To find a crystal among 8 crystals of space group P6_3/mmc whose minimum direct gap equals 0.91 eV within 0.03 eV, we calculated the minimum direct gap candidate by candidate using rVV10 in VASP 6.6.1. Earlier calculations provide the volume per atom for each candidate, and these values are collected in the following table.

```
candidate  volume per atom (Å³)
InS                       27.08
Si                        20.62
GaS                       22.24
WSe2                      21.52
AlS                       22.20
MoSe2                     21.42
WO2                       11.82
WS2                       18.63
```

Earlier results for crystals of space group P6_3/mmc link a larger volume per atom to a smaller minimum direct gap in most cases, and this tendency served as a guide in choosing among them.

1. The search started with MoSe2, whose minimum direct gap comes out as 1.30 eV.
2. The value exceeds the target, and we therefore selected GaS, whose volume per atom of 22.24 Å³ is larger. Its calculation gives 1.08 eV.
3. As the value lies above the target, the search continued with InS, which has a larger volume per atom of 27.08 Å³ and gives 0.30 eV.

With the aim of reaching 0.91 eV, the search was guided by a rule that, together with the values computed so far, narrows the volume per atom of the wanted crystal to between 22.24 Å³ and 27.08 Å³. Since no candidate left untried has a volume per atom in this window, the search stops at this point. In three runs, the nearest value was 1.08 eV, found for GaS.